# Tuning the volume per atom of TaW (Cmmm) by strain along [001] under uniaxial stress

Target: a volume per atom of 16.63 Å³ for TaW (Cmmm), within 0.01 Å³. Variable: strain along [001] under uniaxial stress. Method: EAM in LAMMPS 22 Jul 2025. The calculations can be done at -2.25, -1.5, -0.75 and 0 % and at no other setting.

A first calculation at 0 % yields 16.77 Å³. Because stretching a crystal usually gives it more volume and the current value is too high, the next setting to try is -0.75 %. This yields 16.72 Å³. The last two runs define a straight line. It hits the target near -2.10 %. The run at -2.25 %, the nearest setting, gives 16.63 Å³. This lies within the tolerance. The search ends.